Screening crystals of space group Cmmm by mean nearest-neighbour distance

We search 13 crystals of space group Cmmm for one with a mean nearest-neighbour distance of 2.76 Å within 0.05 Å, calculating the mean nearest-neighbour distance with SevenNet-l3i5 in SevenNet for one candidate at a time. We list the known mean atomic mass of all candidates below.

| candidate | mean atomic mass (u) |
|---|---|
| Hf2VWO8 | 60.0 |
| ScNbO4 | 33.6 |
| SiTeO4 | 36.6 |
| In4As3P | 89.4 |
| AgIr | 150.0 |
| SrCaTi2O6 | 31.9 |
| CsRb3K2Br6 | 78.9 |
| Fe2Ni | 56.8 |
| Cd3SnS4 | 73.0 |
| MgNiF4 | 26.5 |
| FeCo | 57.4 |
| Cr2MoO9 | 28.7 |
| Hf2Ag | 155.0 |

We rely on earlier results for crystals of space group Cmmm, in which a higher mean atomic mass mostly accompanies a larger mean nearest-neighbour distance, to select among the candidates.

The first candidate, MgNiF4, gives 2.02 Å.

Since the result is too low, the next candidate has a higher mean atomic mass. For In4As3P (89.4 u), we obtain 2.82 Å.

A linear estimate from the last two points suggests a mean atomic mass near 84.7 u. The closest remaining candidate is CsRb3K2Br6, at 78.9 u, giving 3.56 Å.

With CsRb3K2Br6, the result moves the wrong way, against the rule of thumb. This means mean atomic mass does not account for everything, and we go on with the search. To bring the value down, we select Cr2MoO9, whose mean atomic mass of 28.7 u is lower, and obtain 1.84 Å.

The straight line through the last two results meets the target at a mean atomic mass of about 55.6 u, so Fe2Ni, with 56.8 u, comes next. It gives 2.43 Å.

The last two results place the target at a mean atomic mass of about 72.5 u on a straight line. Nearest among the remaining crystals is Cd3SnS4 (73.0 u), which gave 2.76 Å.

The result identifies this crystal as the one sought.